**Which biaxial strain in the (001) plane gives Ba2ZrS4 (I4/mmm) the mean nearest-neighbour distance we want?**

Using LDA in SIESTA 5.4.2, I look for the biaxial strain in the (001) plane at which the mean nearest-neighbour distance of Ba2ZrS4 (I4/mmm) equals 2.6350 Å, within 0.0006 Å. For this exercise, runs are possible at -1, -0.5, 0, +0.5 and +1 % only.

Starting at 0 %, I obtain 2.6374 Å.

With the value too high, I look at what we know: stretching a crystal usually moves its atoms apart. This points me to −1 %, and that run gives 2.6320 Å.

I fit a straight line to the last two runs and read off about −0.44 %. The run at −0.5 %, the nearest available setting, gives 2.6347 Å.

That is close enough to 2.6350 Å, and the search ends.